This page follows a search among 15 crystals that contain lead for a minimum direct gap of 1.112 eV, within 0.090 eV. Each candidate gets its own r2SCAN calculation in VASP 6.6.1. The following table gives the volume per atom of the candidates, taken from earlier calculations.

| candidate | structure | volume per atom (Å³) |
|---|---|---|
| Si2SnPbO8 | Cmmm | 10.30 |
| SnPb3Te4 | Cmmm | 34.28 |
| Zr2HfPb3Se9 | P3m1 | 29.87 |
| Pb3Te2Se | C2/m | 33.01 |
| Pb6SeS5 | P-6m2 | 32.93 |
| PbTe | rock salt | 34.71 |
| Si7PbC8 | F-43m | 11.18 |
| CaHfPb2O6 | P4mm | 14.63 |
| Pb2SbI | P3m1 | 41.19 |
| CdPb2Te3 | P-3m1 | 32.53 |
| Ti2SnPb3O9 | Pmm2 | 13.09 |
| Mg2PbTe2Se | Imm2 | 35.36 |
| CsPbF3 | R3c | 22.03 |
| Pb4SeS3 | Pmmm | 27.36 |
| Nb2PbO6 | P-31m | 14.47 |

For crystals that contain lead, earlier results link a larger volume per atom to a smaller minimum direct gap in most cases, and we pick candidates accordingly. For Nb2PbO6, the first candidate, we get 2.804 eV. Too high, so we pick CdPb2Te3, with a larger volume per atom of 32.53 Å³, and get 1.154 eV. The search therefore ends with this crystal as the one we are looking for.